I went looking among 9 crystals that contain gallium for one with a density of states near the Fermi level of 0.471 states/eV per atom (tolerance 0.030 states/eV per atom), running SIESTA 5.4.2 with PW91 on one candidate after another. All structures had been relaxed with PBE first, and I used them as they were.

Here are the candidates with their mean atomic mass, which I had beforehand:

| candidate | structure | mean atomic mass (u) |
|---|---|---|
| AlGaAsN | P3m1 | 46.4 |
| MnGaNiSn | F-43m | 75.5 |
| GaCuS2 | Pmn2_1 | 49.3 |
| La2AlGa3Ni2 | Cmmm | 78.9 |
| GaCoW2 | Heusler | 124.1 |
| GaCuO2 | P3m1 | 41.3 |
| GaMo3 | Pm-3n | 89.4 |
| GaFe2Co | Heusler | 60.1 |
| TiGaNiCu | P4mm | 60.0 |

From what we already know about crystals that contain gallium, a higher density of states near the Fermi level usually comes with a higher mean atomic mass. That guided the next pick. The first candidate was MnGaNiSn. Its density of states near the Fermi level is 0.417 states/eV per atom. That was too low. I tried GaMo3 next, with a mean atomic mass of 89.4 u, which is higher, and found 0.460 states/eV per atom. So this one fits, and I did not need to look further.